**Selection from crystals of space group R3m by band gap**

Which of 9 crystals of space group R3m has a band gap of 1.975 eV, within 0.080 eV, is examined here with LDA in ABINIT 10.8.3, the band gap being calculated for one candidate at a time. The crystal structures had previously been relaxed with PBEsol.

The table below lists the known mean atomic mass of each candidate.

| candidate | mean atomic mass (u) |
|---|---|
| GaInN2 | 53.1 |
| GePb2C | 124.8 |
| SiC | 20.0 |
| GaIn3P4 | 67.3 |
| In2SbP | 95.6 |
| GaInSb2 | 107.0 |
| GaInP2 | 61.6 |
| GaInAs2 | 83.6 |
| LiAlO2 | 16.5 |

The choice of candidates was guided by earlier results for crystals of space group R3m, according to which those with a higher mean atomic mass mostly show a smaller band gap.

The first crystal examined is GaInAs2, and its band gap is 0.000 eV. This result is too low, so a crystal with a lower mean atomic mass is taken next: LiAlO2, with a mean atomic mass of 16.5 u. It gives 2.015 eV. This crystal meets the target within the tolerance and is thus the one being looked for.